### Search over strain along [0001] under uniaxial stress for a target volume per atom in AlIn2P3 (P3m1)

The aim here is to find the strain along [0001] under uniaxial stress at which the volume per atom of AlIn2P3 (P3m1) reaches 24.288 Å³ within 0.020 Å³, using PBE calculations in GPAW 26.7.0. Runs are available at -1.6, -0.8, 0, +0.8 and +1.6 % and at no other settings, which means the setting in question can only be one of these.

The first run, at 0 %, gives 24.394 Å³. It is known that stretching a crystal usually gives it more volume. With the current value too high, this pointed the search toward -1.6 %, and the run there gave 24.178 Å³. A straight line through the last two runs reaches the target at about -0.79 %, so the nearest available setting, -0.8 %, is taken next and gives 24.286 Å³. That is close enough to 24.288 Å³ to fall within the tolerance, and no further runs were needed.